Using the thickness of a film with (100) faces to reach a given surface energy for TiO2 (Pbcn)

At what thickness of a film with (100) faces does the surface energy of TiO2 (Pbcn) reach 1.276 J/m², to within 0.005 J/m²? We answer this with calculations using PBEsol in the unnamed plane-wave code. Calculations can only be run at the following settings: 4.5, 6.8, 9.1 and 11.3 Å.

The first run, at 9.1 Å, gives 1.302 J/m². That value is too high, but a single run does not show in which direction to move. A second run at 11.3 Å gives 1.312 J/m².

The value moved away from the target. Trying 6.8 Å, on the other side, gives 1.277 J/m². This is within the tolerance, so the search stops here.

All of the runs mentioned in this section are set out in the table below, in order of when they were carried out.

| thickness (Å) | surface energy (J/m²) |
|---|---|
| 9.1 | 1.302 |
| 11.3 | 1.312 |
| 6.8 | 1.277 |